Which thickness of a film with (11-20) faces brings the surface energy of Si3C (R3m) to 1.136 J/m², within 0.010 J/m²? Calculations with PBEsol, done in the unnamed code, settle this. The available settings are 6.6, 9.9, 13.2 and 16.5 Å. No other setting can be run.

The search starts at 16.5 Å. The result is 0.836 J/m². The first run used a setting at one end of the range. Its value was too low. Only settings on one side remain. The next run uses 9.9 Å. It gives 0.984 J/m². The last step went the right way, but not far enough. The next run is at 6.6 Å. It gives 1.133 J/m². This matches 1.136 J/m² within the tolerance. The search stops after three runs.